Goal: find the biaxial strain in the (001) plane at which the density of Zr2TiPtSi4 (Pm) reaches 6.691 g/cm³, within 0.004 g/cm³. Calculations with PET-MAD-S 1.6 in UPET. We can compute at -1, 0, +1 and +2 %, and at no setting in between.

Run 1: 0 %, result 6.643 g/cm³. As stretching a crystal usually lowers its density, a value that is too low calls for a step toward -1 %. That run gives 6.692 g/cm³. 6.692 g/cm³ at -1 % is within tolerance. Search closed after two runs. An interpolation puts exactly 6.691 g/cm³ at roughly -0.98 %.